At which pressure does the maximum zone-centre phonon frequency without LO shift of ZrHfSi2O8 (I-4m2) reach 1034 cm⁻¹, within 3 cm⁻¹? To answer this I ran calculations with PBEsol in the unnamed plane-wave code. As it stands, we can compute results at 0, 3, 6 and 12 GPa and at no other settings.

The first run, at 0 GPa, gave 1000 cm⁻¹. 3 GPa was tried next, because the first run, made at the end of the range of settings, gave a value that was too low and left candidates on one side only. It gave 1018 cm⁻¹. Drawing a straight line through the last two results, one arrives at about 5.7 GPa. The closest setting available is 6 GPa, and it gave 1035 cm⁻¹. As this is within the tolerance, no further runs were needed. The search took three runs in total.